Searching among crystals that contain tantalum for a given volume per atom

Candidates from a set of 12 crystals that contain tantalum are calculated in turn, with r2SCAN in the unnamed plane-wave code, until one has a volume per atom within 0.300 Å³ of 10.877 Å³.

The mean atomic mass of each candidate is already known and is listed below.

```json
[
  {"candidate": "Ta2Re3", "structure": "R-3m", "mean atomic mass (u)": 184.1},
  {"candidate": "LuTaN2", "structure": "P6_3/mmc", "mean atomic mass (u)": 96.0},
  {"candidate": "TaNb6N7", "structure": "R-3", "mean atomic mass (u)": 59.7},
  {"candidate": "Ta3VC4", "structure": "Cmmm", "mean atomic mass (u)": 80.2},
  {"candidate": "TaW2CN2", "structure": "Amm2", "mean atomic mass (u)": 98.1},
  {"candidate": "TaAgPtRu", "structure": "F-43m", "mean atomic mass (u)": 146.2},
  {"candidate": "TaS2", "structure": "Pa-3", "mean atomic mass (u)": 81.7},
  {"candidate": "Ba3TaPb2O9", "structure": "P4/mmm", "mean atomic mass (u)": 76.8},
  {"candidate": "TaV", "structure": "P4/nmm", "mean atomic mass (u)": 115.9},
  {"candidate": "Li2TaVO6", "structure": "R-3", "mean atomic mass (u)": 34.2},
  {"candidate": "Ta6AlNi", "structure": "Pm-3", "mean atomic mass (u)": 146.4},
  {"candidate": "TaSO", "structure": "Cmmm", "mean atomic mass (u)": 76.3}
]
```

Previous results for crystals that contain tantalum relate the two properties. Those with a higher mean atomic mass mostly have a larger volume per atom, and this directs the choice. For the first candidate, TaAgPtRu, the calculated volume per atom is 15.724 Å³. The result exceeds the target. The next candidate should have a lower mean atomic mass, and Ta3VC4, at 80.2 u, is chosen. It yields 10.640 Å³. The result matches the target of 10.877 Å³ within the tolerance. This crystal is the one looked for.